# Finding the biaxial strain in the (0001) plane that gives Cd2SeS (P3m1) a desired band gap

We next determine the biaxial strain in the (0001) plane that gives Cd2SeS (P3m1) a band gap of 0.634 eV, within 0.006 eV, through a series of PBE calculations in PySCF 2.15.1. Runs are available at -3.6, -2.4, -1.2 and 0 % and at no other settings.

Beginning at 0 %, we find 0.663 eV. Because the first run was already at a limit of the range and came out too high, the remaining choices all fall on one side. −1.2 % was next in line and produced 0.637 eV. The result falls within the tolerance, so this setting is the one we keep.